Which thickness of a film with (11-20) faces gives AlSb (wurtzite) the ionisation energy we want

Take AlSb (wurtzite). Which thickness of a film with (11-20) faces gives it an ionisation energy of 5.29 eV, to within 0.01 eV? We'll find out by running HSE06@PBE in GPAW 26.7.0. The geometries here were relaxed with r2SCAN first. These calculations used them as they were. The choices are 6.5, 8.7, 10.9 and 13 Å. Those are the only settings we can run.

At 13 Å, the result is 5.20 eV. That's our starting point. The first run used the extreme setting. Its value came out too low. That leaves one direction. We try 8.7 Å and get 5.37 eV. Now we've bracketed it. The answer is somewhere between 8.7 Å and 13 Å. Next run: 10.9 Å. Result: 5.29 eV. That is close enough to 5.29 eV. The search is done after three runs.